Screening of crystals of space group P-6m2 for a target elastic constant C13

For 10 crystals of space group P-6m2, the elastic constant C13 is computed one by one with PBE using CP2K, until a value of 136.59 GPa within 5.00 GPa is found.

Earlier calculations have given the volume per atom for every candidate. These values are collected below.

| candidate | volume per atom (Å³) |
|---|---|
| Y2Te2O | 27.983 |
| Y4As2Se3 | 27.976 |
| WN2 | 9.594 |
| Y2Te2Se | 36.106 |
| Y2Te2S | 34.155 |
| Al4P2S3 | 19.085 |
| Tl3BrCl2 | 36.159 |
| Ge3Pb | 28.610 |
| Ge3Sn | 27.139 |
| SiGe3 | 22.983 |

For crystals of space group P-6m2, a lower elastic constant C13 has mostly been found together with a larger volume per atom in earlier results, and candidates are chosen on this basis.

A first calculation is made for Ge3Pb, giving 22.39 GPa. Too low a value calls for a smaller volume per atom, and WN2, with 9.594 Å³, is calculated next, yielding 185.62 GPa. As the value lies above the target, SiGe3 is selected, having a larger volume per atom of 22.983 Å³. It gives 23.22 GPa. As the value lies below the target, Al4P2S3 is selected, having a smaller volume per atom of 19.085 Å³. It gives 37.18 GPa. On the basis of the results obtained and the rule by which the search was guided, the wanted crystal is expected to have a volume per atom between 9.594 Å³ and 19.085 Å³. No untried candidate falls within this range, and the search is therefore closed without a match. The closest result, 185.62 GPa, was obtained for WN2.